Objective: find the biaxial strain in the (001) plane at which the volume per atom of Ti3Ta2CuRu4 (P4mm) reaches 14.469 Å³, within 0.020 Å³. Method: PBEsol calculations in VASP 6.6.1. The accessible settings are limited to -0.8, 0, +0.8 and +1.6 %.

The first run, at 0 %, gives 14.579 Å³. The current value is too high. Since stretching a crystal usually gives it more volume, the next run uses -0.8 %. It gives 14.457 Å³.

This satisfies the tolerance, so no further runs are needed. Total: two runs. By interpolation between the runs, exactly 14.469 Å³ corresponds to about -0.721 %.